# The volume per atom at which KBr (zinc blende) has the wanted pressure

The question is which volume per atom gives KBr (zinc blende) a pressure of 0.6 GPa, to within 0.1 GPa. I answered it with r2SCAN calculations in VASP. Runs are only available at 47.164, 48.669, 50.174, 51.679 and 53.184 Å³.

A first run at 51.679 Å³ gives -0.3 GPa. So far the result is too low. Because a smaller volume means a higher pressure, the setting moves to 50.174 Å³, which gives 0.0 GPa.

A linear estimate from the last two runs points to about 47.2 Å³, so I ran the nearest setting, 47.164 Å³: 0.7 GPa. Close enough to 0.6 GPa, so that ends the search after three runs.